The aim is to find the strain along [010] under uniaxial stress giving AgW3 (P2/m) a volume per atom of 16.725 Å³, accurate to 0.010 Å³. Each run is an EAM calculation in LAMMPS 22 Jul 2025. The set of possible runs is fixed: -3, -2, -1 and 0 %.

We start at −2 %, which gives 16.594 Å³. As stretching a crystal usually gives it more volume, and the result so far is too low, −1 % is tried next. It yields 16.661 Å³. A straight line through the last two runs reaches the target at about 0.0 %. The nearest available setting is 0 %, which gives 16.730 Å³. The result lies within the tolerance, which ends the search after three runs.